Which of the crystals of space group P2/c has the Debye temperature we want

We look for a crystal with a Debye temperature of 123.38 K, within 6.00 K, among 11 crystals of space group P2/c, calculating one candidate after another with MACE-MPA-0 in MACE 0.3.16.

What we do know beforehand is the mean atomic mass of every candidate, as follows.

| candidate | mean atomic mass (u) |
|---|---|
| NbMoAs4 | 81.42 |
| YNbO4 | 40.97 |
| Hf2SiGeO8 | 48.81 |
| LaNbO4 | 49.30 |
| LaTaO4 | 63.98 |
| LuNbO4 | 55.31 |
| TaNbAs4 | 95.59 |
| TaInO4 | 59.96 |
| ScNbO4 | 33.64 |
| Co8PdRu | 67.90 |
| LiAuTe4 | 119.05 |

The choice is guided by what earlier results show for crystals of space group P2/c: those with a higher mean atomic mass mostly have a lower Debye temperature.

Beginning with YNbO4, we obtain a Debye temperature of 476.67 K. To bring the value down, the next choice has a higher mean atomic mass: LiAuTe4, at 119.05 u, giving 122.76 K. With that result, the search has found its crystal, after two runs.